Searching crystals of three elements for a wanted transverse speed of sound

Here we search 12 crystals of three elements for one whose transverse speed of sound comes to 4.41 km/s within 0.10 km/s. Calculations with PBEsol in Quantum ESPRESSO 7.5 are run for one candidate at a time. Before starting, it helps to look at the volume per atom of the candidates, which earlier calculations have already provided.

```json
[
  {"candidate": "K2MgI4", "structure": "I4/mmm", "volume per atom (Å³)": 40.637},
  {"candidate": "Al2SeS2", "structure": "Imm2", "volume per atom (Å³)": 22.240},
  {"candidate": "Hg2SeS", "structure": "P4/mmm", "volume per atom (Å³)": 21.602},
  {"candidate": "GaInAs2", "structure": "P-4m2", "volume per atom (Å³)": 25.398},
  {"candidate": "Mg2AuAs", "structure": "Heusler", "volume per atom (Å³)": 18.311},
  {"candidate": "Sc4BiSb3", "structure": "Pm-3m", "volume per atom (Å³)": 24.871},
  {"candidate": "Ta2VN3", "structure": "R32", "volume per atom (Å³)": 9.947},
  {"candidate": "LiIO3", "structure": "P6_3", "volume per atom (Å³)": 12.726},
  {"candidate": "Sc3InO", "structure": "Pm-3m", "volume per atom (Å³)": 16.941},
  {"candidate": "Ti3InC", "structure": "Pm-3m", "volume per atom (Å³)": 14.795},
  {"candidate": "KBiO3", "structure": "cubic perovskite", "volume per atom (Å³)": 15.086},
  {"candidate": "CaZn3O4", "structure": "Pm-3m", "volume per atom (Å³)": 10.678}
]
```

For crystals of three elements, earlier results show that the volume per atom and the transverse speed of sound mostly move in opposite directions, so that a larger volume per atom goes with a lower transverse speed of sound. We used this trend to pick the next candidate. We start with GaInAs2. Its transverse speed of sound is 2.41 km/s. That lies below the target, so we move to Ta2VN3, which has a smaller volume per atom of 9.947 Å³. The calculation gives 4.44 km/s. This crystal is therefore the one we set out to find, with 4.41 km/s as the target, and no further candidates needed checking.